Calculations with SevenNet-l3i5 in SevenNet 0.13.0 determine at which strain along [001] under uniaxial stress the uniaxial stress of Ga4Sb3As (P-43m) reaches -0.744 GPa, to within 0.080 GPa. No setting other than -2, -1, +1 and +2 % can be run.

The first run, at -1 %, gives -0.388 GPa.

The value so far is too high. Since more stretching needs more tensile stress, the next run uses -2 %, which gives -0.766 GPa.

The result lies close enough to -0.744 GPa, within the tolerance, and the search is complete.

Between the runs, interpolation gives about -1.94 % for a value of exactly -0.744 GPa.